## Finding a suitable Young's modulus among crystals that contain silicon

Among 8 crystals that contain silicon, we search for one whose Young's modulus equals 38.85 GPa to within 3.00 GPa. Each candidate is calculated in turn with SevenNet-0 in SevenNet. Earlier calculations give the volume per atom of each candidate, as listed in the following table.

```
candidate,volume per atom (Å³)
TiSiO4 (C222_1),19.477
PtRuSiGe (Pmc2_1),15.449
TiSiN2O (Cc),14.500
Ni8SiGe7 (Pm),13.448
ZnCdSi2Bi4 (I-4),33.182
Ti3V3Si2Ge (P-6),14.602
Ag2HgSiTe4 (I-42m),32.508
HfTiW2Si4 (Pm),15.054
```

The choice of candidates is guided by earlier results for crystals that contain silicon, in which a larger volume per atom usually came with a lower Young's modulus.

We begin with Ti3V3Si2Ge, for which the calculation gives 140.07 GPa.

Being above the target, this result leads us to ZnCdSi2Bi4, which has a larger volume per atom of 33.182 Å³. The calculation returns 16.67 GPa.

That falls short of the target, which points to a smaller volume per atom. The next candidate is Ag2HgSiTe4 (32.508 Å³), and it yields 23.11 GPa.

This is too low, so a crystal with a smaller volume per atom is chosen next: TiSiO4, with a volume per atom of 19.477 Å³. It gives 44.25 GPa.

The search can be summarised briefly. Its guiding rule and the values found so far indicate a volume per atom between 19.477 Å³ and 32.508 Å³ for the wanted crystal. No candidate left to try has a value in that window, and so the search concludes without a result. Across the four runs, the value nearest the mark was 44.25 GPa, obtained for TiSiO4.